**Matching a desired volume per atom within a set of crystals that contain antimony**

This search goes through 10 crystals that contain antimony to find one with a volume per atom of 23.655 Å³ within 0.400 Å³. The calculations use PET-OMAD-S in UPET 0.3.1, one crystal at a time.

Each candidate's mean atomic mass, which is known beforehand, is given below.

<table>
<tr><th>candidate</th><th>structure</th><th>mean atomic mass (u)</th></tr>
<tr><td>BiSbTe3</td><td>C2/m</td><td>142.7</td></tr>
<tr><td>Al3InSb2As2</td><td>Pm</td><td>73.6</td></tr>
<tr><td>In7Au4Sb</td><td>P-43m</td><td>142.8</td></tr>
<tr><td>Rb2NbSbO6</td><td>Fm-3m</td><td>48.2</td></tr>
<tr><td>Al3Ga2In4Sb3As6</td><td>Cm</td><td>83.0</td></tr>
<tr><td>Ga3SbAsP</td><td>P3m1</td><td>72.8</td></tr>
<tr><td>Li2YSbTe2Se2</td><td>P2/m</td><td>79.7</td></tr>
<tr><td>Al2In2Sb3As</td><td>Pmm2</td><td>90.5</td></tr>
<tr><td>Al5B2Sb2As5</td><td>R3m</td><td>55.3</td></tr>
<tr><td>Al4In4Sb7As</td><td>Fmm2</td><td>93.4</td></tr>
</table>

The choice of candidates is guided by earlier results for crystals that contain antimony, in which a higher mean atomic mass mostly came with a larger volume per atom.

The first candidate is Al3Ga2In4Sb3As6, and its volume per atom comes out as 27.077 Å³. This is too high, so a crystal with a lower mean atomic mass is next: Al5B2Sb2As5, whose mean atomic mass is 55.3 u. It gives 21.443 Å³. From a linear estimate through the last two results, the target lies near a mean atomic mass of 66.2 u. The closest remaining candidate is Ga3SbAsP, at 72.8 u, which gives 23.605 Å³. This is the crystal that was looked for, so the search ends here.